At which biaxial strain in the (001) plane does the mean nearest-neighbour distance of GaInAsP (Cm) come to 2.4222 Å, within 0.0010 Å? We answered this with PBEsol+D3 calculations in SIESTA 5.4.2. Only -2.25, -1.5, -0.75 and 0 % are available as settings for the runs.

The run at 0 % gives 2.4397 Å. The current result is too high. Because stretching a crystal usually moves its atoms apart, the search moved to -0.75 %, which gave 2.4322 Å. A straight line through the last two runs points to about -1.75 %. The run at -1.5 %, the nearest setting, gives 2.4249 Å. The target was not yet reached, so we went on to -2.25 %. It gives 2.4177 Å. The target of 2.4222 Å lies between the results for -2.25 % and -1.5 %. These settings are neighbours. Neither result is within the tolerance, so the search ends without a match. The closest result, 2.4249 Å, came from -1.5 %. Interpolating linearly between the two gives about -1.78 %.

The following table gives every run, in the order in which it was carried out.

| strain (%) | mean nearest-neighbour distance (Å) |
|---|---|
| 0 | 2.4397 |
| -0.75 | 2.4322 |
| -1.5 | 2.4249 |
| -2.25 | 2.4177 |